### Tuning the lattice parameter a of Na4IrO4 (I4/m) by pressure

This entry determines the pressure at which the lattice parameter a of Na4IrO4 (I4/m) reaches 6.73 Å, within 0.02 Å, using PET-OMAD-S calculations in UPET. Of all possible settings, only 0, 5, 10 and 15 GPa are covered by calculations.

Starting at 0 GPa yields 7.09 Å. Given that pressure usually shortens the lattice parameters, and that the present result is too high, the search continues with 5 GPa. The value there is 6.90 Å. On a straight line through the previous two results the target falls at about 9.5 GPa. Running at 10 GPa, the nearest setting, gives 6.77 Å. A further step in the same direction, to 15 GPa, returns 6.68 Å. Settings 10 GPa and 15 GPa sit next to each other, and their results enclose 6.73 Å without either falling within the tolerance. Closest is 10 GPa, giving 6.77 Å. A linear estimate puts the target at about 12.2 GPa.